# Search over shear strain between [010] and [001] for a target mean nearest-neighbour distance of In3AsPN (Imm2)

The question addressed is at which shear strain between [010] and [001] the mean nearest-neighbour distance of In3AsPN (Imm2) reaches 2.439 Å, within 0.001 Å. This is answered by PBE calculations in CP2K. Calculations can be carried out only at the following settings: 0, +2.25, +4.5 and +6.75 %.

A first run was made at 0 %, giving 2.443 Å. Since the first run, at an extreme setting, gave a value that was too high, the settings on one side only are left. The next run is made with +2.25 %, giving 2.440 Å. As the target is reached within the tolerance, the search is stopped. Two runs were made in all.